## Share of Hf replaced by Ta as a control on the density of states near the Fermi level of HfB2 (P6/mmm)

At which share of Hf replaced by Ta does the density of states near the Fermi level of HfB2 (P6/mmm) reach 0.167 states/eV per atom, within 0.010 states/eV per atom? We answer this with PBEsol calculations in VASP. Only the settings 0, 25, 50, 75 and 100 % are available for runs.

At 75 %, the first calculation yields 0.275 states/eV per atom. The result exceeds the target. A second run at 50 % is needed to see the trend, and it yields 0.227 states/eV per atom. Fitting a straight line to the last two results puts the target near 19 %. The run at 25 %, the nearest setting, gives 0.164 states/eV per atom. The run at 25 % gives 0.164 states/eV per atom and meets the target. In total the search needed three runs.